A crystal with the wanted mean nearest-neighbour distance among crystals that contain platinum

To find which of 9 crystals that contain platinum reaches a mean nearest-neighbour distance of 2.754 Å (within 0.010 Å), I calculated candidates one after the other using PBE in the unnamed code. Below is the mean atomic mass of each candidate, which was known beforehand.

```json
[
  {"candidate": "Pt2Sn3", "structure": "P6_3/mmc", "mean atomic mass (u)": 149},
  {"candidate": "FePt2", "structure": "I4/mmm", "mean atomic mass (u)": 149},
  {"candidate": "PtBi2", "structure": "CdI2 type", "mean atomic mass (u)": 204},
  {"candidate": "CrCd2FePt2", "structure": "R3m", "mean atomic mass (u)": 120},
  {"candidate": "Cu5Pt2", "structure": "R-3m", "mean atomic mass (u)": 101},
  {"candidate": "MnCo2Ni2Pt2Ru", "structure": "P4/mmm", "mean atomic mass (u)": 98},
  {"candidate": "Mn2Fe4CoPt", "structure": "P4/mmm", "mean atomic mass (u)": 73},
  {"candidate": "Co2NiPtSi4", "structure": "Pm", "mean atomic mass (u)": 60},
  {"candidate": "ZrPtS4", "structure": "Imma", "mean atomic mass (u)": 69}
]
```

The guide here was a trend from earlier results for crystals that contain platinum, in which a higher mean atomic mass mostly comes with a larger mean nearest-neighbour distance.

1. Starting with Cu5Pt2, I got a mean nearest-neighbour distance of 2.600 Å.
2. Since the result was too low, I moved to a crystal with a higher mean atomic mass, Pt2Sn3 (149 u), and got 2.760 Å.

Since this is within the tolerance, this crystal is the answer, found after two runs.